Task: find the biaxial strain in the (0001) plane that brings the density of Si (P6_3/mmc) to 2.357 g/cm³. The result may deviate by 0.006 g/cm³. We compute with SCC-DFTB in DFTB+ 25.1. We can run the calculation at -2.25, -1.5, -0.75 and 0 %, and at no other setting.

At 0 %, the first run yields 2.290 g/cm³. The value so far is too low. We know that stretching a crystal usually lowers its density. The next setting is therefore -1.5 %. It gives 2.344 g/cm³. The direction was right, the step too short. We go on to -2.25 %. The value is 2.372 g/cm³. The settings -2.25 % and -1.5 % are neighbours. The target 2.357 g/cm³ lies between their results. Neither result is within the tolerance. The closest is -1.5 %, with 2.344 g/cm³. A straight line between the two results reaches the target at about -1.85 %.